# Which isotropic strain gives BN (zinc blende) the wanted pressure

I looked for the isotropic strain that brings the pressure of BN (zinc blende) to 14.54 GPa, within 3.00 GPa, using r2SCAN in the unnamed code and trying one setting after another. Runs are possible only at -5.31, -2.65, -1.87 and -1.26 %, so that is the set of settings to choose from.

To begin with I tried -1.87 %, which gave 24.60 GPa.

Since the value was too high and compressing the lattice raises the pressure, the sensible next step was -1.26 %. It gave 15.98 GPa.

Since this lies within the tolerance, the search was complete after two runs.